This search goes through 10 crystals of space group Immm, calculating the density of states near the Fermi level of each in turn with LDA in FLEUR MaX-R8.1, until one reaches 0.159 states/eV per atom within 0.020 states/eV per atom. Prior to these calculations, PBE was used to relax the structures.

The table below lists the mean atomic mass of each candidate, which is already known.

```
candidate   mean atomic mass (u)
CoPd2Si6                   48.92
Co2Rh                      73.59
HfTi2CN2                   52.37
MgZr2TiBi2                112.10
Al2CuAg2                   66.65
Al2Sn                      57.56
CoIr2Si6                   67.99
CoNi2Si6                   38.31
Hf2SnSe6                  105.50
TiTaSi2                    71.25
```

Among crystals of space group Immm, earlier results show that a higher mean atomic mass mostly goes with a higher density of states near the Fermi level, and the choice follows this.

1. The first candidate is Hf2SnSe6, and its density of states near the Fermi level comes out as 0.430 states/eV per atom.
2. Above target, so the search moves to a lower mean atomic mass: Co2Rh at 73.59 u gives 1.720 states/eV per atom.
3. This time the rule fails: Co2Rh moves away from the target, so more than mean atomic mass is at play. The search proceeds. Since the result exceeds the target, CoNi2Si6 follows, with a lower mean atomic mass of 38.31 u, and yields 0.168 states/eV per atom.

This crystal is the one sought, matching 0.159 states/eV per atom. The search ends after three runs.